We look among 11 crystals of space group P6/mmm for one whose density equals 6.32 g/cm³ to within 0.20 g/cm³. Each candidate in turn receives a PBE calculation in GPAW.

For every candidate the mean atomic mass is already known. The table gives it.

| candidate | mean atomic mass (u) |
|---|---|
| WO3 | 57.96 |
| CaPt5 | 169.25 |
| LaYCo6Sn4 | 88.02 |
| NbP2 | 51.62 |
| Cs2Zn3SeN2 | 71.12 |
| ZnBe5 | 18.41 |
| WS3 | 70.00 |
| RbC8 | 20.17 |
| HfFe6Ge6 | 73.03 |
| BaBi2 | 185.10 |
| LaCu2 | 88.67 |

The choice of candidates draws on earlier results for crystals of space group P6/mmm: within this group, a higher density mostly accompanies a higher mean atomic mass.

The search starts with LaCu2. Its density is 6.98 g/cm³. Too high a value calls for a lower mean atomic mass. With 73.03 u, HfFe6Ge6 fits, and its calculation yields 8.77 g/cm³. The rule of thumb fails for HfFe6Ge6, whose result lies further from the target. The mean atomic mass therefore does not determine everything, and we carry on. Since the result exceeds the target, the next candidate has a lower mean atomic mass. We take NbP2 (51.62 u) and find 5.77 g/cm³. A straight line through the last two results puts the target at a mean atomic mass of about 55.55 u. Among the remaining candidates, WO3 comes nearest (57.96 u), and it gives 6.29 g/cm³. Here the result agrees with the target of 6.32 g/cm³, which identifies this crystal as the one sought.